## Which share of Zn replaced by Mg gives the wanted volume per atom for Zn3Al2Si3N8 (Pm)

The question was which share of Zn replaced by Mg brings the volume per atom of Zn3Al2Si3N8 (Pm) to 10.52 Å³, give or take 0.01 Å³. I answered it with PBEsol runs in VASP 6.6.1. We can only run it at 0, 33.3, 66.7 and 100 %.

At 0 %, the result was 10.35 Å³. My first run was at an end of the range. The value came out too low. That leaves settings on one side only, so I moved to 66.7 %. It gives 10.52 Å³. This lies within the tolerance of the target. The search took two runs.